Ga3GeBiTe7 (P3m1): dependence of the mean nearest-neighbour distance on biaxial strain in the (0001) plane

The aim is to find the biaxial strain in the (0001) plane at which the mean nearest-neighbour distance of Ga3GeBiTe7 (P3m1) equals 2.8303 Å to within 0.0010 Å. Calculations were performed with r2SCAN+rVV10 in the unnamed plane-wave code. The computed settings are restricted to -0.75, 0, +0.75 and +1.5 %.

The initial calculation at 0 % yields 2.8389 Å.

The result is too high. The side of the next step is fixed by the fact that stretching a crystal usually moves its atoms apart, and the run at -0.75 % gave 2.8304 Å.

The result agrees with the target of 2.8303 Å within the tolerance, so no further runs were made.